The question addressed here is at which pressure the elastic constant C33 of Cs2O (R-3m) reaches 53.46 GPa, within 3.00 GPa, and it is answered by PBEsol calculations in VASP. Calculations are available only at 0, 1.5, 3 and 4.5 GPa, so the answer can be given only in terms of these settings.

The search begins at 0 GPa, where the calculation yields 5.13 GPa.

With the first run at one end of the range producing a value that was too low, only settings lying on one side were left to examine. Of these, 3 GPa came next, and the result was 42.22 GPa.

The last two runs, joined by a straight line, suggest that the target lies at about 3.9 GPa. The next run therefore uses 4.5 GPa, the nearest setting available, and gives 55.50 GPa.

With this value inside the tolerance, the search is complete, having taken three runs in total.